A refractive index of 2.313, with a tolerance of 0.030, is to be found among 9 crystals with the rock-salt structure. Each candidate is calculated separately with AM05 in VASP. For each candidate, band gap is already known from earlier calculations and is listed here:

| candidate | band gap (eV) |
|---|---|
| KCl | 5.152 |
| NaBr | 4.143 |
| AlN | 4.596 |
| CaS | 2.237 |
| BaSe | 1.955 |
| NaI | 3.649 |
| CaO | 3.576 |
| MgS | 2.776 |
| SrO | 3.228 |

The choice was guided by a trend seen in earlier results for crystals with the rock-salt structure: a larger band gap mostly comes with a lower refractive index. For AlN, taken as the first candidate, 2.271 is obtained. The value is too low. A candidate with a smaller band gap, NaBr at 4.143 eV, was calculated next and yields 1.684. The result for NaBr moved away from the target, against the rule of thumb, so band gap is evidently not all that matters. The search is continued. As the result is below the target, BaSe was chosen next for its smaller band gap (1.955 eV). This gives 2.312. This crystal is thus the one that was sought, found after three runs.